# Finding the pressure that gives Si2GeO6 (C222) its target density

This memo tracks a search: for Si2GeO6 (C222), what pressure brings the density to 3.032 g/cm³ within 0.020 g/cm³? Each run uses LDA in CP2K. We can run the calculations at 0, 3, 6, 9 and 12 GPa and at no other settings.

Starting point: 0 GPa, which gives 2.947 g/cm³.

So far the result is too low. We know that pressure raises the density, so that points to 3 GPa as the next setting. It gives 3.024 g/cm³. That is inside the tolerance, so the search stops here after two runs.